The aim is an elastic constant C11 of 504 GPa for Al2O3 (R-3c), with a tolerance of 2 GPa. The required pressure is located by a series of PBEsol calculations in VASP 6.6.1. The settings considered here are restricted to 0, 1.5, 3, 4.5 and 6 GPa.

A first calculation at 0 GPa gives 470 GPa. The first calculation used the setting at one end of the range and gave a value below the target. The search was accordingly restricted to the remaining side, where 1.5 GPa yielded 478 GPa.

From a straight line through the two most recent results, the target is expected at about 6.4 GPa. The run is made at 6 GPa, the nearest available setting, and gives 503 GPa. The result is therefore sufficiently close to the target of 504 GPa, and no further runs were needed.